## Searching crystals that contain sulfur for a wanted shear modulus

Here the candidates are 8 crystals that contain sulfur, and the target is a shear modulus of 45.22 GPa within 1.00 GPa. We compute it with SOGGA in VASP 6.6.1 for one crystal at a time. From earlier calculations we have the following values of mean nearest-neighbour distance for the candidates.

```
candidate          mean nearest-neighbour distance (Å)
W2S5O (I4/mmm)                                    2.16
Hg2SeS (Cm)                                       2.57
HgS (wurtzite)                                    2.54
MgZn2SeS2 (I-4m2)                                 2.37
Al4SeC2S (I-4)                                    2.07
Zn2BeSeS2 (I-4m2)                                 2.24
In4SeC2S (I-4)                                    2.29
Lu4SeS3 (Pm-3m)                                   2.68
```

In earlier work on crystals that contain sulfur, crystals with a larger mean nearest-neighbour distance mostly had a lower shear modulus. We rely on this trend, within crystals that contain sulfur, to pick the next candidate. The first calculation, for Al4SeC2S, gives 62.28 GPa. That is too high, so the next candidate has a larger mean nearest-neighbour distance: In4SeC2S, with 2.29 Å. It gives 35.80 GPa. From the last two results, a linear estimate gives a mean nearest-neighbour distance of about 2.21 Å. Among the crystals not yet calculated, Zn2BeSeS2 is closest with 2.24 Å. Its result is 37.59 GPa. With the value too low, the next choice is W2S5O, which has a smaller mean nearest-neighbour distance of 2.16 Å and gives 44.70 GPa. We have found the crystal we were looking for, after four runs.